## Searching crystals of two elements for a crystal with a target shear modulus

Among 14 crystals of two elements, I searched for one whose shear modulus is 226.1 GPa to within 9.0 GPa. Each candidate was calculated separately with r2SCAN+rVV10 in the unnamed code. The volume per atom of each candidate is known from earlier calculations and is listed below.

```
candidate  structure  volume per atom (Å³)
TiC        rock salt                10.083
PbI2            P3m1                42.397
TaC        NiAs type                11.640
Ge2Te         P2_1/m                27.737
SrO2          I4/mmm                13.711
Sn2Te         P2_1/m                36.158
SnO           Pmn2_1                19.030
SiGe3          P-4m2                21.853
ZnCl2           R-3m                20.951
PbSe            C2/m                31.766
HgSe          P3_221                26.130
TaSe2       P6_3/mmc                22.390
Ge3Sn          P-4m2                25.479
MoB2        P6_3/mmc                 9.087
```

I guide the choice by a trend seen in earlier results for crystals of two elements: those with a larger volume per atom mostly have a lower shear modulus.

1. I began with Ge2Te, whose shear modulus I calculated as 21.5 GPa.
2. The result is below the target. Next came TiC, with a smaller volume per atom of 10.083 Å³, which gave 196.3 GPa.
3. Since the value falls short of the target, I took MoB2, whose volume per atom is smaller at 9.087 Å³. The result was 237.0 GPa.

None of the candidates met the target of 226.1 GPa. From the search rule and the results of three runs, I expect the wanted crystal to have a volume per atom between 9.087 Å³ and 10.083 Å³. No untried candidate lies in that interval. My closest result is 237.0 GPa, for MoB2.